The target is a maximum atomic spin moment of 1.6 μB, with a tolerance of 0.1 μB, among 9 crystals of space group Amm2. Each candidate is calculated separately with LAK in VASP. The crystal structures were relaxed with PBEsol beforehand, and these calculations use those geometries.

Earlier calculations give the density of states near the Fermi level for every candidate, listed below.

| candidate | DOS within 0.2 eV of the Fermi level (states/eV per atom) |
|---|---|
| CrW2As2C | 0.4 |
| Fe3Pd2Re3 | 0.8 |
| CrW2CO2 | 0.4 |
| Fe2CoNi2Pd3 | 0.4 |
| VPb2SbO6 | 0.3 |
| VWO5 | 0.2 |
| Mn3W3B4 | 0.3 |
| Fe2Ni2Pd3Pt | 0.5 |
| Fe4Co2NiPt | 0.6 |

Among crystals of space group Amm2, a higher density of states near the Fermi level has mostly gone with a larger maximum atomic spin moment in earlier results, so the next candidate is chosen accordingly.

The first candidate is CrW2As2C, with a maximum atomic spin moment of 2.3 μB. The last result lies above the target. Going to a lower density of states near the Fermi level, the choice is VPb2SbO6 with 0.3 states/eV per atom, giving 1.6 μB. The value is acceptably close to 1.6 μB, which makes this crystal the answer.